## Selecting from crystals of space group C2/c by formation energy

Among 14 crystals of space group C2/c, we look for a formation energy of -1.92 eV/atom, to within 0.09 eV/atom, running PBEsol in VASP 6.6.1 for one candidate after another.

Already known for every candidate is its mean atomic mass, given here.

\begin{tabular}{lr}
\hline
candidate & mean atomic mass (u) \\
\hline
ScAuO3 & 58 \\
Hg2P3Cl & 88 \\
LiSbS2 & 48 \\
NiAs2 & 70 \\
Ga2GeO5 & 37 \\
Mo2F5 & 41 \\
HfSiGe & 93 \\
CaGe2O5 & 33 \\
AlCuSi2O6 & 24 \\
ZrHf3N4 & 85 \\
YScSi2O7 & 27 \\
NbAg3O4 & 60 \\
Ta2VC3 & 75 \\
Hf2N2O & 80 \\
\hline
\end{tabular}

For crystals of space group C2/c, a higher mean atomic mass has mostly gone with a higher formation energy in earlier results. The choice is guided by that.

For NbAg3O4, the first candidate, the formation energy is -1.19 eV/atom. That is too high, so a crystal with a lower mean atomic mass is next: Mo2F5, whose mean atomic mass is 41 u. It gives -1.75 eV/atom. With the value too high, Ga2GeO5 is tried next for its lower mean atomic mass of 37 u. Result: -1.86 eV/atom. This is the crystal that was looked for. It meets -1.92 eV/atom, and the search needed three runs.